The aim here is to find the share of Cs replaced by Tl that gives CsPbBr3 (Pnma) a formation energy of -1.1896 eV/atom within 0.0200 eV/atom. All calculations were done with PBE in VASP. Only 0, 25, 50, 75 and 100 % can be used as settings.

A first run at 25 % results in -1.3066 eV/atom. The first result lies below the target. To find out which way to go, I made a second run at 50 % and obtained -1.2032 eV/atom. This is within the tolerance of the target, so I stopped the search here.